Controlling the band gap of HfTiGe2O8 (C2/m) with the biaxial strain in the (010) plane

To find the biaxial strain in the (010) plane at which HfTiGe2O8 (C2/m) has a band gap of 3.481 eV (within 0.004 eV), I ran GLLB-SC calculations in GPAW 26.7.0. Before these calculations, the structures had been relaxed with r2SCAN. We can run the calculations at -2, -1, 0, +1 and +2 % and at no other setting.

At 0 %, the first calculation gives 3.518 eV. Too high, and one result says nothing about the direction. The next run, at −1 %, gives 3.551 eV. From the last two runs, a linear estimate lands at about +1.1 %. At +1 %, the closest setting available, the result is 3.490 eV.

The last step helped but did not go far enough. At +2 %, further in the same direction, the result is 3.479 eV. That is within the tolerance, so the search stops here. Between the calculated points, 3.481 eV would be hit at about +1.82 %.